We seek the strain along [0001] under uniaxial stress at which Cd2SeS (P3m1) attains a band gap of 1.353 eV to within 0.007 eV, determining it through HSE06 calculations in PySCF. Structural relaxation preceded the calculations and was performed with PBE. Only the settings 0, +1, +2 and +3 % are accessible to the calculations, which restricts the comparison to these points.

A calculation at +3 % provides the starting value of 1.214 eV. A value that is too low at the very end of the range leaves only the settings on one side to be tried, and the search accordingly moved to +1 %, where the result was 1.307 eV.

Linear estimation from the two most recent results places the target near 0.0 %. The closest setting on offer is 0 %, where the result is 1.349 eV. This lies within the tolerance, and the search ended there.